# Search over biaxial strain in the (0001) plane for a given strain normal to the plane of GeSb2Te4 (R3m)

The runs below seek the biaxial strain in the (0001) plane at which GeSb2Te4 (R3m) has a strain normal to the plane of 1.917 %, within 0.200 %. All of them were carried out with rVV10 in the unnamed code. Calculations in this data set can be run only at -2, -1, +1 and +2 %, and no intermediate settings are available.

The initial run is made at +2 % and gives -1.750 %. The result up to here was too low. Given that a crystal that is stretched in a plane usually gets thinner across it, the appropriate next setting was +1 %, and it gave -0.860 %.

A straight line through the last two runs reaches the target at about -2.1 %. The nearest available setting is -2 %, and the run there gives 1.842 %. With this the search was complete, since the result is within the tolerance.

The following table records each of the runs described above, kept in the order in which they were made.

| strain (%) | normal strain (%) |
|---|---|
| 2 | -1.750 |
| 1 | -0.860 |
| -2 | 1.842 |